I look for an effective hole mass of 1.48 mₑ, within 0.10 mₑ, among 14 crystals of 5 elements. The calculations are done with PBE in GPAW, one crystal at a time. Before these calculations, the structures had been relaxed with another method, namely PBEsol. I start from the minimum direct gap of the candidates, which is known from earlier calculations:

```
candidate            minimum direct gap (eV)
Al12BiSb2As3P6 (P1)                     0.71
MgHgSnSe2S2 (C2)                        1.30
BaSrHfTiO6 (F-43m)                      2.54
Cs2CdSnBr5Cl (Amm2)                     1.58
Cs2BaSnBr5Cl (Amm2)                     1.95
ZrHfSiGeO8 (I-4m2)                      5.01
LuScTaNbO8 (P2)                         3.73
K4AgAuSbAs (Cm)                         1.20
KPH2SO3 (Cm)                            4.82
CaScBiTe2Se2 (P2/m)                     0.83
LuY3Si6N8O6 (Cm)                        3.46
CdHgSnSe2S2 (C2)                        0.88
CaLuScTe2Se2 (P2/m)                     0.52
MgScGaSnN4 (Pm)                         1.30
```

Among crystals of 5 elements, a larger minimum direct gap has mostly gone with a larger effective hole mass in earlier results, so I let that steer the search.

The first candidate is KPH2SO3. It gives 7.19 mₑ. The result is too high. The next candidate should have a smaller minimum direct gap, so I take CaLuScTe2Se2, with 0.52 eV, and obtain 0.27 mₑ. Too low, then. I move to Cs2CdSnBr5Cl, whose minimum direct gap is larger at 1.58 eV, and get 0.22 mₑ. The rule of thumb does not hold for Cs2CdSnBr5Cl, whose result moved away from the target. Evidently the minimum direct gap is not everything. The search goes on. Since the value lies below the target, I choose a crystal with a larger minimum direct gap. This is BaSrHfTiO6 (2.54 eV), which gives 1.19 mₑ. The value falls short, so I look for a larger minimum direct gap and pick LuY3Si6N8O6, at 3.46 eV. Its result is 1.53 mₑ. This is close enough to the target of 1.48 mₑ, so I stop here with this crystal after five runs.